We search among 10 films that contain aluminium for one with an ionisation energy of 6.0 eV within 0.1 eV, computing one candidate at a time with PBEsol in VASP 6.6.1.

The following table gives the mean nearest-neighbour distance of the candidates, as obtained in earlier calculations.

```json
[
  {"candidate": "Al2Ga2InP5(100)", "crystal structure": "I-4m2", "film": "3.9 Å", "mean nearest-neighbour distance (Å)": 2.31},
  {"candidate": "AlGaHgO4(11-20)", "crystal structure": "R3m", "film": "6.3 Å", "mean nearest-neighbour distance (Å)": 1.88},
  {"candidate": "AlIn5As6(010)", "crystal structure": "Cm", "film": "6.4 Å", "mean nearest-neighbour distance (Å)": 2.57},
  {"candidate": "AlGa2As2P(100)", "crystal structure": "I-4m2", "film": "5.9 Å", "mean nearest-neighbour distance (Å)": 2.40},
  {"candidate": "Al2GaInSb4(010)", "crystal structure": "Cm", "film": "11.0 Å", "mean nearest-neighbour distance (Å)": 2.67},
  {"candidate": "Al6SbAs5(10-10)", "crystal structure": "P31m", "film": "6.1 Å", "mean nearest-neighbour distance (Å)": 2.45},
  {"candidate": "Al2Se3(010)", "crystal structure": "Cc", "film": "13.4 Å", "mean nearest-neighbour distance (Å)": 2.36},
  {"candidate": "Al2Ga3Sb4P(100)", "crystal structure": "Imm2", "film": "8.5 Å", "mean nearest-neighbour distance (Å)": 2.56},
  {"candidate": "AlGaCu2O4(11-20)", "crystal structure": "P-3m1", "film": "5.8 Å", "mean nearest-neighbour distance (Å)": 1.83},
  {"candidate": "AlGaS3(001)", "crystal structure": "C2/m", "film": "20.3 Å", "mean nearest-neighbour distance (Å)": 2.27}
]
```

Among films that contain aluminium, a larger mean nearest-neighbour distance has mostly gone together with a lower ionisation energy in earlier results, and the search makes use of this.

The search opens with AlIn5As6(010). Its ionisation energy is 5.0 eV. Too low. Next comes AlGaS3(001), with a smaller mean nearest-neighbour distance of 2.27 Å. We obtain 6.5 eV. Drawing a straight line through the last two results, we expect the target at a mean nearest-neighbour distance of about 2.37 Å. The nearest candidate left is Al2Se3(010) (2.36 Å), which yields 6.0 eV. The result lies within the tolerance. We take this crystal as the answer and end the search.